The workflow calculates the density of 10 crystals that contain cobalt, one at a time. It stops when a result lies within 0.200 g/cm³ of 4.787 g/cm³. The calculations use PBE in SIESTA.

The search uses the known mean atomic mass of each candidate, given below.

| candidate | mean atomic mass (u) |
|---|---|
| Co2IrRu (C2/m) | 103 |
| CoNi3Si8 (Cmmm) | 38 |
| FeCoNi2 (P4mm) | 58 |
| ZrHfCo4Si2Ge2 (Amm2) | 71 |
| Ti2CoCu (P4/mmm) | 55 |
| FeCo8Se6S2 (I4/mmm) | 63 |
| CoIrRuSi6 (I4mm) | 58 |
| SrCoSeO2 (P4/mmm) | 52 |
| SrCoSO2 (P4/mmm) | 42 |
| TiCo2Sn (Heusler) | 71 |

Earlier results cover crystals that contain cobalt. They show that a higher mean atomic mass mostly comes with a higher density. The workflow uses this to pick candidates.

1. The search starts with Co2IrRu. The result is 13.446 g/cm³.
2. Since the value is too high, the next crystal needs a lower mean atomic mass. SrCoSO2 has a mean atomic mass of 42 u. Its calculated value is 4.760 g/cm³.

The target of 4.787 g/cm³ is met by this crystal. The search stops after two runs.